# Finding the pressure at which Hf3NbC4 (Pm-3m) reaches a target mean nearest-neighbour distance

At which pressure does the mean nearest-neighbour distance of Hf3NbC4 (Pm-3m) reach 2.255 Å, within 0.002 Å? Calculations with LDA in the unnamed plane-wave code answer this. Calculations can be done at 0, 4, 8 and 16 GPa and at no other setting.

A first calculation at 0 GPa yields 2.267 Å. It is known that pressure usually brings the atoms closer together. With the current value too high, the search continues at 8 GPa, which yields 2.246 Å. A linear estimate from the last two runs puts the target at about 4.6 GPa. The nearest available setting, 4 GPa, gives 2.256 Å. This agrees with 2.255 Å to within the tolerance, and the search is complete.